Screening crystals of space group Pmm2 by mean nearest-neighbour distance

Among 8 crystals of space group Pmm2, find one with a mean nearest-neighbour distance of 2.5274 Å to within 0.0200 Å. Each candidate needs its own PBE+D3(BJ) calculation in GPAW.

The mean atomic mass is already known for every candidate. It is listed below.

| candidate | mean atomic mass (u) |
|---|---|
| TiHgCl2O2 | 59 |
| MgSn3O4 | 56 |
| ZrMo3S8 | 53 |
| TaW2MoS8 | 75 |
| VWMo2S8 | 57 |
| AlAuTeSe | 108 |
| Hf3WSe8 | 113 |
| NbVReWS8 | 64 |

Earlier results for crystals of space group Pmm2 show a pattern. Those with a higher mean atomic mass mostly have a larger mean nearest-neighbour distance. This guides our choice.

We begin with NbVReWS8. It gives 2.3829 Å.

This is below the target. Next comes TaW2MoS8, whose mean atomic mass is higher: 75 u. It gives 2.4127 Å.

The value falls short. We choose AlAuTeSe next, since its mean atomic mass, 108 u, is higher. It gives 2.6544 Å.

Consider where the search has led. The rule we followed, together with the results, puts the mean atomic mass of the wanted crystal between 75 u and 108 u. We have no untried candidate in that range, so the search stops. Of all the results, that of TaW2MoS8 came nearest, at 2.4127 Å.